# Lattice parameter a of AuSn (NiAs type) and the pressure required for a given value

Which pressure gives AuSn (NiAs type) a lattice parameter a of 4.192 Å, to a tolerance of 0.004 Å? Runs with PBEsol+D3(BJ) in GPAW settle the question. The settings open to calculation are restricted to 0, 2, 4 and 6 GPa.

Starting at 0 GPa, one obtains 4.270 Å. The value so far is too high. Since pressure usually shortens the lattice parameters, the next setting is 2 GPa, which gives 4.241 Å.

Drawing a straight line through the two latest results gives roughly 5.4 GPa. The run is made at 6 GPa, the nearest available, and returns 4.190 Å. That result lies within the tolerance, and the search is complete.